Search among crystals that contain ruthenium for a given quasiparticle mass enhancement

Goal: find which of 13 crystals that contain ruthenium has a quasiparticle mass enhancement of 1.35, within 0.05. The quasiparticle mass enhancement is calculated for one candidate at a time with PBEsol+DMFT in w2dynamics 1.1.5 on the bands of Quantum ESPRESSO 7.5. Geometries come from an earlier relaxation with r2SCAN. The DMFT results are for the paramagnetic state at 600 K. Each candidate and its maximum lasting d-shell moment, computed earlier:

| candidate | structure | max. lasting moment of a d shell (μB) |
|---|---|---|
| NiRu | P4/nmm | 0.2 |
| RhRu | WC type | 0.1 |
| GaRu | CsCl type | 0.2 |
| Al5CoRu4 | P4/mmm | 0.1 |
| K2ZrRuO6 | Fm-3m | 1.1 |
| CoNi2RuSi8 | R-3m | 0.0 |
| Zr2RuN3 | P-3m1 | 0.0 |
| Ni3Ru | Cu3Au type | 0.5 |
| Co3Ni3Ru | R3m | 1.0 |
| Ti3Ru | Cmcm | 0.2 |
| Sr3Ru2O7 | I4/mmm | 1.2 |
| IrRuO4 | I4_1md | 0.3 |
| IrRu | C2/m | 0.1 |

For crystals that contain ruthenium, earlier calculations found a larger quasiparticle mass enhancement mostly where the maximum lasting d-shell moment is larger. The next candidate is picked on that basis.

The search begins with Zr2RuN3, whose quasiparticle mass enhancement is 1.02.

Since the value is too low, IrRuO4 is tried next for its larger maximum lasting d-shell moment of 0.3 μB. It gives 1.25.

The last two results give a linear estimate of about 0.4 μB for the maximum lasting d-shell moment. Among the remaining crystals Ni3Ru is closest, at 0.5 μB. It gives 1.64.

Target 1.35 not reached. The rule behind the search and the results to date point to a maximum lasting d-shell moment between 0.3 μB and 0.5 μB. No untried candidate lies there. The closest result came from IrRuO4, with 1.25.